In this example we ask which of 14 crystals of space group C2/m that contain copper has a formation energy of 0.1629 eV/atom, within 0.0300 eV/atom. The formation energy is calculated for one candidate at a time, using PBEsol in SIESTA 5.4.2.

Earlier calculations have already given the mean nearest-neighbour distance of every candidate. These values are collected in the following table.

```
candidate  mean nearest-neighbour distance (Å)
Al5NiCu4                                 2.432
ScInCu2O4                                1.910
Co2Cu                                    2.424
In3Cu2                                   2.724
AlCu                                     2.451
Cu2P2S7                                  2.121
Al5Ni4Cu                                 2.402
CoCu2                                    2.423
NiCu2                                    2.473
CuRu                                     2.484
KCu3S2                                   2.418
CoCu5                                    2.492
Al3Cu3Ag2                                2.550
Ni2Cu3                                   2.453
```

For crystals of space group C2/m that contain copper, earlier results suggest a simple rule: where the mean nearest-neighbour distance is larger, the formation energy is mostly higher as well. We let this rule guide the search. To begin with, we calculate NiCu2 and find a formation energy of 0.0374 eV/atom. We are below the target, so we look for a larger mean nearest-neighbour distance. The choice falls on CoCu5, with 2.492 Å, which gives 0.1204 eV/atom. The result lies below the target. We therefore turn to Al3Cu3Ag2, which has a larger mean nearest-neighbour distance of 2.550 Å, and obtain −0.0715 eV/atom. Here the rule of thumb fails: the result for Al3Cu3Ag2 is further from the target. The mean nearest-neighbour distance is a useful guide, but not a complete one. We are below the target, so we look for a larger mean nearest-neighbour distance. The choice falls on In3Cu2, with 2.724 Å, which gives 0.1825 eV/atom. Its value matches the target of 0.1629 eV/atom within the tolerance, so this crystal is the one we sought.